Among 10 films that contain cobalt, we want one whose net spin moment per atom comes to 2.03 μB, within 0.07 μB. The calculations use PBEsol in VASP 6.6.1, one candidate at a time. Before we start, it helps to look at the density of states near the Fermi level of each candidate. These values come from earlier calculations:

| candidate | crystal structure | film | DOS within 0.2 eV of the Fermi level (states/eV per atom) |
|---|---|---|---|
| AlCo2Ir(010) | Immm | 6.1 Å | 1.05 |
| AlCo2Ru2(001) | – | 7 Å, Co at the surface | 1.63 |
| CoAg2Sn(110) | F-43m | 6.7 Å | 0.98 |
| Al2CoCu(110) | P4/mmm | 8.0 Å | 0.54 |
| ZnCo(11-20) | WC type | 7.7 Å | 0.93 |
| FeCo2(001) | I4/mmm | 5.3 Å | 1.30 |
| CoNi(110) | P4/mmm | 3.5 Å | 1.57 |
| FeCo3(001) | – | 8 Å, Fe at the surface | 1.09 |
| TiTaCoRu(110) | P4mm | 8.6 Å | 0.84 |
| VAlCo2(110) | Heusler | 6.0 Å | 0.99 |

Earlier results for films that contain cobalt show that those with a higher density of states near the Fermi level mostly have a larger net spin moment per atom. We use this to guide our choice.

First we calculate FeCo3(001) and get a net spin moment per atom of 1.88 μB. Too low. So we look for a higher density of states near the Fermi level and choose FeCo2(001), at 1.30 states/eV per atom. Its result is 2.04 μB. We have found our crystal, so the search is finished.